## Search over pressure for a wanted bulk modulus of MoP (WC type)

The pressure at which the bulk modulus of MoP (WC type) reaches 248.1 GPa, within 2.0 GPa, was determined by calculations with PBEsol in VASP. Calculations are restricted to the settings 0, 2, 4, 6 and 8 GPa, and no others can be run.

First, a run at 0 GPa was made, giving 238.1 GPa.

Since the first run already used an extreme setting and its value came out too low, the search could only continue in one direction. The next run was made at 4 GPa, which gave 255.5 GPa.

A straight line through the last two runs reaches the target at about 2.3 GPa. The nearest available setting, 2 GPa, was run next and gave 246.8 GPa.

This agrees with the target of 248.1 GPa within the tolerance. In total, three runs were made.